Which of these 10 crystals of three elements has an effective electron mass of 0.986 mₑ, within 0.020 mₑ? I answered this with LDA calculations in GPAW with local orbitals, one candidate after another. The crystal structures were relaxed beforehand with PBEsol, not with the method used here. The minimum direct gap of each candidate is known from earlier calculations:

```
candidate,structure,minimum direct gap (eV)
CdZnS2,P3m1,1.129
BeHgS2,P3m1,0.645
ZrGeO4,Cmmm,1.070
TiGeO4,Cmmm,1.029
HfGeO4,Cmmm,1.310
LiIO3,P6_3,3.271
SiGeO4,Cmmm,2.791
MgGeS3,R-3,1.025
GaInP2,Pmn2_1,0.893
BPO4,I-4,7.916
```

I rely on a trend seen in earlier results for crystals of three elements: those with a larger minimum direct gap mostly have a larger effective electron mass.

Starting with ZrGeO4, I obtain an effective electron mass of 0.372 mₑ. To bring the value up I go to a larger minimum direct gap: BPO4 at 7.916 eV gives 0.976 mₑ. BPO4 meets the target with 0.976 mₑ, after two runs.